The biaxial strain in the (0001) plane at which the minimum direct gap of Mg4TeSeS2 (P3m1) equals 1.15 eV, to within 0.03 eV, is found by calculations in VASP 6.6.1 with PBE. The set of settings for which results can be obtained is limited to -4.5, -3, -1.5 and 0 %.

A first calculation at -3 % returns 1.09 eV. Too low, direction unknown. Second run at 0 %: 1.33 eV.

The target is enclosed by the runs at -3 % and 0 %. At -1.5 %, between them, the value is 1.22 eV. The search ends without a match. The neighbouring settings -3 % and -1.5 % give results on either side of 1.15 eV, and both lie outside the tolerance. The nearer of the two is -3 % (1.09 eV). Linear interpolation places the target at about -2.3 %.